The aim is to find, among 13 crystals of space group P4mm, one with a shear modulus of 124.2 GPa (tolerance 3.0 GPa). Each candidate is calculated in turn with PET-OMat-S in UPET 0.3.1.

The mean nearest-neighbour distance of each candidate is known from earlier calculations:

| candidate | mean nearest-neighbour distance (Å) |
|---|---|
| Co2NiAg | 2.483 |
| MnFe2Ni7Pd2 | 2.520 |
| Ta3Nb4Ru7 | 2.715 |
| ScZrMnCo | 2.734 |
| Na2Al2SiSn | 2.830 |
| CoNi2RuSi8 | 2.341 |
| Hf2WMoN4 | 2.183 |
| CoNi2IrSi8 | 2.345 |
| Fe2Cu2SbAs | 2.557 |
| Na2Al2SiPb | 2.846 |
| Na2Al2SiGe | 2.775 |
| Ti3TaNb4Ru8 | 2.687 |
| AlGaCo2Cu2Ru2 | 2.509 |

The choice is guided by earlier results for crystals of space group P4mm, where a larger mean nearest-neighbour distance mostly came with a lower shear modulus.

1. The first run, for CoNi2RuSi8, gives 45.4 GPa.
2. Below target, so the next candidate has a smaller mean nearest-neighbour distance: Hf2WMoN4 at 2.183 Å. It gives 123.4 GPa.

This crystal meets the target within the tolerance. Total: two runs.